What we set out to find was the share of As replaced by Sb that brought the lattice parameter c of AlInAsP (P3m1) to 7.03 Å within 0.02 Å, using PBE calculations in the unnamed plane-wave code. Only the settings 0, 33.3, 66.7 and 100 % are admissible for the calculations.

We opened with a run at 33.3 %. It returned 6.91 Å. Since the result was too low and one run said nothing about the direction, the next run went at 0 %. It came out at 6.81 Å. Joining the last two results with a straight line pointed to about 73 % for the target. The run at 66.7 %, the nearest available setting, gave 7.02 Å. That fell inside the tolerance, and we were done after three runs.